Picking one of the films with (001) faces that contain oxygen by its ionisation energy

Out of 13 films with (001) faces that contain oxygen, we wanted the one whose ionisation energy is 4.88 eV, give or take 0.08 eV. Each candidate was calculated in turn with PBE, using Quantum ESPRESSO.

Earlier calculations give the mean nearest-neighbour distance for every candidate, listed here:

| candidate | crystal structure | film | mean nearest-neighbour distance (Å) |
|---|---|---|---|
| ZrO2(001) | I4_1/amd | 8.1 Å | 2.08 |
| LuScO3(001) | C2/m | 11.7 Å | 2.10 |
| SiO2(001) | P4_12_12 | 8.9 Å | 1.60 |
| HfSnO4(001) | P2_1/c | 8.1 Å | 2.02 |
| NaBiO2(001) | C2/c | 4.8 Å | 2.15 |
| SnO2(001) | rutile | 8.1 Å | 2.03 |
| TaAlO4(001) | C2/m | 12.4 Å | 1.88 |
| HfO2(001) | rutile | 6.4 Å | 1.96 |
| La4Y2O9(001) | C2/m | 8.8 Å | 2.30 |
| HfTiO4(001) | C2/m | 13.1 Å | 1.91 |
| Ga2O3(001) | C2/m | 11.4 Å | 1.87 |
| CaSnO3(001) | Pnma | 8.4 Å | 2.12 |
| LiAlO2(001) | P4_12_12 | 7.9 Å | 1.77 |

For films with (001) faces that contain oxygen, earlier results suggest a trend: the mean nearest-neighbour distance and the ionisation energy tend to move in opposite directions, so those with a larger mean nearest-neighbour distance mostly have a lower ionisation energy. This guides which one to pick.

The first candidate is ZrO2(001), and its ionisation energy comes out at 5.94 eV. This is more than the target, which points toward a larger mean nearest-neighbour distance. La4Y2O9(001), with 2.30 Å, gives 4.91 eV. This is close enough to the target of 4.88 eV, so the search ends here, after two runs.